**Finding the biaxial strain in the (0001) plane that gives Zn3Hg3SeS5 (P3m1) a chosen in-plane stress**

The aim is to find the biaxial strain in the (0001) plane at which Zn3Hg3SeS5 (P3m1) has an in-plane stress of −1.3 GPa, to within 0.2 GPa. Each trial setting is calculated with Stillinger-Weber using LAMMPS. Runs are available at -2, -1, +1 and +2 % and at no other settings.

The search opens with a run at −2 %, which gives −2.4 GPa. The value obtained so far is too low. Since more stretching needs more tensile stress, the next run uses −1 %, which gives −1.3 GPa. This is within the tolerance, so the search is complete.